We look for the biaxial strain in the (0001) plane that brings the in-plane stress of ZnSe (wurtzite) to -2.466 GPa (tolerance 0.200 GPa), calculating with PBE in VASP. The available settings are -2, -1, +1 and +2 %, and no others.

The first run, at -1 %, gives -1.244 GPa. We are too high at the moment. Since more stretching needs more tensile stress, -2 % is the sensible next step. It comes out at -2.557 GPa. Good enough. The search is finished.